# A wanted mean nearest-neighbour distance for BP (P6_3/mmc) by adjusting the strain along [1-100] under uniaxial stress

The question is which strain along [1-100] under uniaxial stress gives BP (P6_3/mmc) a mean nearest-neighbour distance of 1.8767 Å, with a tolerance of 0.0008 Å. vdW-DF-cx calculations in SIESTA settle it. The choice is limited to -1, -0.5, 0, +0.5 and +1 %, since calculations are possible at these settings and at no others.

The first run, at 0 %, gives 1.8743 Å. It is known that stretching a crystal usually moves its atoms apart. Because the current value is too low, the next run used +0.5 % and obtained 1.8762 Å. That result is within the tolerance, and the search stops after two runs.